Calculations with r2SCAN, run in GPAW 26.7.0, are used to find the biaxial strain in the (0001) plane at which ZnCd2HgS4 (P3m1) has a volume per atom of 23.792 Å³ to within 0.050 Å³. No settings other than -1.6, -0.8, 0, +0.8 and +1.6 % are available for calculation.

A first run at 0 % yields 24.034 Å³. The value so far is too high. Since stretching a crystal usually gives it more volume, the next setting is -1.6 %, which gives 23.577 Å³.

A straight line through the last two runs reaches the target at about -0.85 %. The nearest available setting is -0.8 %, which gives 23.808 Å³. The result is close enough to the target, and no further runs are needed.